Finding the strain along [0001] under uniaxial stress that gives InAlN2 (P3m1) a target minimum direct gap

The goal is a minimum direct gap of 2.50 eV, within 0.02 eV, for InAlN2 (P3m1), and the setting we vary is the strain along [0001] under uniaxial stress. All runs use PBE0@PBE in GPAW. Before these calculations, all structures were relaxed with PBEsol. The settings open to us are -1.5, 0, +1.5 and +3 %, and no runs are possible in between.

A first run at 0 % comes out at 2.39 eV.
Because the result is too low and the trend is not yet known, a second calculation follows at -1.5 %, with 2.50 eV.
The result is within the tolerance, which completes the search after two runs.